We want the lattice parameter a of AlInO3 (R32) at 5.31 Å, within 0.01 Å, and need the share of Al replaced by Ga that gets us there. Method: MACE-MPA-0, program: MACE 0.3.16. The available settings are limited to 0, 25, 50, 75 and 100 %, and the answer must be sought among these.

The first run, at 25 %, gives 5.25 Å. That is too low, and one run doesn't show which way to go, so we tried 50 % next. It gives 5.27 Å. Good direction, too small a step. Going further to 100 % gives 5.33 Å. From a straight line through the two latest results, the target should be near 83 %. At 75 %, the closest option, the result is 5.30 Å. Close enough to 5.31 Å, so we're done.